### Screening crystals of space group P3m1 for a target minimum direct gap

We looked for a crystal with a minimum direct gap of 5.2 eV, give or take 0.1 eV, among 11 crystals of space group P3m1. Candidates were calculated one by one with PBE in VASP 6.6.1.

The mean atomic mass is already known for every candidate and is listed below.

\begin{tabular}{lr}
\hline
candidate & mean atomic mass (u) \\
\hline
Al5GaP6 & 33 \\
MgZn5Se3S3 & 57 \\
ZnCd2S3 & 64 \\
Zn3Pb5SeS7 & 96 \\
SiGe2C3 & 35 \\
BaLiLaHf3O9 & 64 \\
Zn3HgSeS3 & 71 \\
Y3Al2BN6 & 35 \\
Sc5AlIn2N8 & 37 \\
Pb2SeS & 131 \\
Li2ClF & 17 \\
\hline
\end{tabular}

Since earlier results for crystals of space group P3m1 show a higher mean atomic mass mostly going with a smaller minimum direct gap, the search follows that pattern when choosing candidates.

1. A first calculation for Y3Al2BN6 gives a minimum direct gap of 1.9 eV.
2. That is too low, so next comes a crystal with a lower mean atomic mass: Li2ClF, at 17 u. It gives 5.2 eV.

This is the crystal the search was after, found after two runs.